For Al2CO (P-6m2), we seek the pressure giving a volume per atom of 9.828 Å³, with a tolerance of 0.020 Å³, from LDA calculations carried out in CP2K. Calculations are available only at 0, 3, 6 and 9 GPa.

A first run at 9 GPa returns 9.702 Å³.

The value so far is too low. Since pressure lowers the volume per atom, the next run used 6 GPa, which gave 9.840 Å³. This value falls within the tolerance, and no further runs are needed.